## Matching a wanted surface energy with one of the films with (10-10) faces

To find which of 9 films with (10-10) faces has a surface energy of 0.5 J/m², within 0.1 J/m², we run PET-OMat-S calculations in UPET on one candidate at a time.

From earlier calculations we already know the mean nearest-neighbour distance for each candidate:

```json
[
  {"candidate": "Ba3Al3SiGe2(10-10)", "crystal structure": "R32", "film": "6.6 Å", "mean nearest-neighbour distance (Å)": 2.8077},
  {"candidate": "AuPdSn2(10-10)", "crystal structure": "P-3m1", "film": "10.8 Å", "mean nearest-neighbour distance (Å)": 2.7505},
  {"candidate": "AlAs(10-10)", "crystal structure": "wurtzite", "film": "3.5 Å", "mean nearest-neighbour distance (Å)": 2.4188},
  {"candidate": "Ta5NbN6(10-10)", "crystal structure": "P-62m", "film": "13.5 Å", "mean nearest-neighbour distance (Å)": 2.0631},
  {"candidate": "CdPbSe2(10-10)", "crystal structure": "P6_3mc", "film": "11.0 Å", "mean nearest-neighbour distance (Å)": 2.7360},
  {"candidate": "AlNi(10-10)", "crystal structure": "R-3m", "film": "7.0 Å", "mean nearest-neighbour distance (Å)": 2.3794},
  {"candidate": "ScOs2(10-10)", "crystal structure": "P6_3/mmc", "film": "8.9 Å", "mean nearest-neighbour distance (Å)": 2.6357},
  {"candidate": "Ti2Ga(10-10)", "crystal structure": "P6_3/mmc", "film": "11.6 Å", "mean nearest-neighbour distance (Å)": 2.6272},
  {"candidate": "ZrHf2Ta3N6(10-10)", "crystal structure": "P-62m", "film": "4.6 Å", "mean nearest-neighbour distance (Å)": 2.0494}
]
```

Earlier results show a rule for films with (10-10) faces: if the mean nearest-neighbour distance is larger, the surface energy is mostly lower. The choice follows this rule.

The calculation for Ta5NbN6(10-10), the first candidate, gives 2.8 J/m². This lies above the target. A crystal with a larger mean nearest-neighbour distance comes next, namely AuPdSn2(10-10) (2.7505 Å), and the result is 0.5 J/m². That matches 0.5 J/m² closely enough, and we have found our crystal.